Which of the 11 films with (11-20) faces has an electron affinity of 4.63 eV, give or take 0.07 eV? I checked one candidate at a time with PW91 calculations in VASP. For the geometries, I used structures relaxed with PBEsol. The table below collects the band gap of the candidates from earlier calculations.

\begin{tabular}{lrrr}
\hline
candidate & crystal structure & film & band gap (eV) \\
\hline
Lu2Tl5Bi3Te10(11-20) & – & 11 Å, Lu at the surface & 0.46 \\
Na2TaNbO6(11-20) & R-3 & 11.0 Å & 2.79 \\
ZnHgSeS(11-20) & P3m1 & 8.0 Å & 1.32 \\
AlGa4Sb5(11-20) & R3m & 8.7 Å & 0.59 \\
SiGe3(11-20) & P3m1 & 5.9 Å, H-capped & 1.99 \\
ScAlO3(11-20) & R3c & 10.1 Å & 3.92 \\
Al2CS(11-20) & R3m & 6.9 Å & 1.13 \\
AgInTe2(11-20) & R3m & 6.9 Å & 0.40 \\
TaGe2Sb(11-20) & R3m & 3.7 Å & 0.51 \\
NaS(11-20) & P6\_3/mmc & 11.1 Å & 1.27 \\
AlInCO(11-20) & P3m1 & 8.7 Å & 0.15 \\
\hline
\end{tabular}

For films with (11-20) faces, previous results suggest that the band gap and the electron affinity mostly move in opposite directions. Candidates with a larger band gap should therefore have a smaller electron affinity, and I chose on that basis.

The first candidate was ScAlO3(11-20), and its electron affinity came out as 2.77 eV. With the result too low, AlGa4Sb5(11-20) came next because of its smaller band gap (0.59 eV). It gave 4.03 eV. Too low, so I picked AgInTe2(11-20), whose band gap of 0.40 eV is smaller. Its result was 4.65 eV. That matches the target of 4.63 eV, so the search among the crystals ended here after three runs.